I want to find which of 11 crystals of space group Cm that contain sulfur has a longitudinal speed of sound of 3.8 km/s, within 0.1 km/s. I calculate the longitudinal speed of sound for one candidate at a time with PET-MAD-S 1.6 in UPET 0.3.1.

The mean atomic mass is already known for every candidate and is listed below.

| candidate | mean atomic mass (u) |
|---|---|
| Ge3TeSeS | 76.09 |
| Zr2Hf2SeS7 | 70.23 |
| Mg2ZnCdS4 | 44.33 |
| Zn3Te2S | 80.57 |
| Cd4TeS3 | 84.18 |
| Cu2HgSiSe3S | 78.09 |
| Cd7Te5SeS | 109.71 |
| ZnHg2Te2S | 125.64 |
| Mg3Zn6Cd3Se8S4 | 65.10 |
| Ge5Te4S | 90.56 |
| Zn2AlAgSeS3 | 55.10 |

For crystals of space group Cm that contain sulfur, earlier results suggest that when the mean atomic mass is higher, the longitudinal speed of sound is mostly lower. That guides my next pick.

The first candidate is Cu2HgSiSe3S, and its longitudinal speed of sound comes out as 4.1 km/s. That is too high, so next is a crystal with a higher mean atomic mass: Ge5Te4S, at 90.56 u. It gives 3.2 km/s. The linear estimate from the last two results is a mean atomic mass of about 82.25 u. The closest remaining candidate is Zn3Te2S, at 80.57 u, which gives 4.1 km/s. Linear estimate: mean atomic mass about 83.90 u. Nearest remaining: Cd4TeS3, 84.18 u. Result: 3.8 km/s. This is within tolerance, so the search ends here after four runs.